The density of Ti3Nb2N5 (I4/mmm) should come to 6.50 g/cm³, within 0.01 g/cm³. The question is which strain along [100] under uniaxial stress achieves this. Runs with r2SCAN in VASP 6.6.1 are used to find out. The search is limited to 0, +1, +2 and +3 %. Runs cannot be made at any other setting.

The opening run uses 0 %. It yields 6.60 g/cm³. So far the result is too high. Since stretching a crystal usually lowers its density, the search moves to +2 %. That run gives 6.54 g/cm³. The last two runs suggest, on a straight line, a setting of about +3.3 %. The nearest available one is +3 %. At +3 %, the value is 6.51 g/cm³. This lies within the tolerance. The search took three runs.